Search over share of Li replaced by Na for a target lattice parameter c in LiCoO2 (R-3m)

The share of Li replaced by Na is sought at which LiCoO2 (R-3m) has a lattice parameter c of 14.453 Å (tolerance 0.080 Å). Runs are done with PBEsol in VASP. Runs can only be made at the following settings: 0, 33.3, 66.7 and 100 %.

The first run, at 100 %, gives 15.382 Å. With 66.7 %, the next run gives 14.937 Å. This follows from the first run, which used the outermost setting and returned a value that was too high, so only one side of the range was left to search.

By a linear estimate the target lies at about 30 %. The nearest setting, 33.3 %, is run next and gives 14.410 Å. That meets the target of 14.453 Å within the set tolerance, so no further runs are needed.